I looked for the biaxial strain in the (100) plane at which the strain normal to the plane of Ta2O5 (Cmmm) hits -1.312 % (tolerance 0.100 %), using PET-OMAD-S in UPET. Runs are only available at -2, -1, +1 and +2 %.

First run at -2 %, result 1.454 %. So far the result is too high. Because a crystal that is stretched in a plane usually gets thinner across it, the setting moves to +1 %, which gives -0.703 %. Drawing a straight line through the last two results gives about +1.8 %. At +2 %, the closest setting, the result is -1.380 %. Close enough to -1.312 %, so that ends the search after three runs.